For Bi3Te2Se (P3m1) we seek the biaxial strain in the (0001) plane that brings its mean nearest-neighbour distance to 3.042 Å, allowing a tolerance of 0.001 Å. The calculations are run with PBE+D3(BJ) in the unnamed plane-wave code. Only the settings -2.4, -1.6, -0.8 and 0 % can be computed. Intermediate values are not available.

The first run, at 0 %, gives 3.049 Å.

Our value is too high at this stage. Since stretching a crystal usually moves its atoms apart, the next setting to try is -0.8 %, and it gives 3.042 Å.

The value is now close enough to 3.042 Å, and no further runs are needed.